Matching a target basal-plane phonon-limited resistivity at 300 K within crystals that contain aluminium

Sought is a crystal among 14 crystals that contain aluminium whose basal-plane phonon-limited resistivity at 300 K lies within 2.0 μΩ cm of 34.8 μΩ cm. Calculations use PBEsol in the unnamed code, one candidate after another. Earlier calculations give the following values of Drude plasma energy for the candidates.

```
candidate  structure  Drude plasma energy (eV)
AlGaCo2       P4/mmm                       4.1
Nb2AlC          R-3m                       4.5
HfAl3         I4/mmm                       4.8
Al3NiPtIr       P4mm                       5.3
AlAg5          P-62m                       7.5
TiAlIr          I4mm                       3.3
Ta2AlC           R3m                       5.0
Ta3AlRu2      P4/mmm                       4.0
TaAl5            R32                       3.8
Hf2Al3Ir        R-3m                       3.9
Ti3AlRu2      P4/mmm                       2.8
Al3Ni2Ru      P4/mmm                       5.2
TiTaAlW         P4mm                       3.0
AlMoC2         P-6m2                       5.8
```

To choose the next candidate, use the trend seen earlier for crystals that contain aluminium: those with a higher Drude plasma energy mostly have a lower basal-plane phonon-limited resistivity at 300 K.

Starting with Nb2AlC, the result is 27.3 μΩ cm. Below the target: a lower Drude plasma energy is needed, and Ta3AlRu2, at 4.0 eV, gives 35.5 μΩ cm. This is the crystal that was looked for, so the search ends here.